Which of 10 films with (110) faces had an ionisation energy of 7.76 eV, to within 0.07 eV, was determined by calculating one candidate at a time with HSE06@PBE in GPAW 26.7.0. Before these calculations, all structures had been relaxed using PBE.

The following table gives the band gap of the candidates, as found in earlier calculations.

```
candidate     crystal structure                    film  band gap (eV)
Li2BrCl(110)             P4/mmm                  21.4 Å          6.490
Si2N2O(110)              Cmc2_1                   9.4 Å          5.075
GaP(110)            zinc blende                   3.9 Å          2.632
Si5S8O2(110)                  –  10 Å, O at the surface          4.402
SiSe2(110)                I-42d                   6.3 Å          2.762
GaN(110)            zinc blende                   6.4 Å          2.621
MgTe(110)           zinc blende                   6.9 Å          3.058
GaInN2(110)               I-42d                   5.1 Å          1.491
Li2O(110)          antifluorite                  14.7 Å          4.864
SnS2(110)                 Fd-3m                   5.3 Å          2.090
```

In earlier results for films with (110) faces, those with a larger band gap had mostly shown a higher ionisation energy. The candidates were selected on this basis.

First, Si2N2O(110) was calculated, giving 7.68 eV. The result fell short of the target, and Li2BrCl(110), whose band gap was 6.490 eV, was chosen for its larger band gap. It gave 7.74 eV. This was the crystal that had been looked for, and the search ended.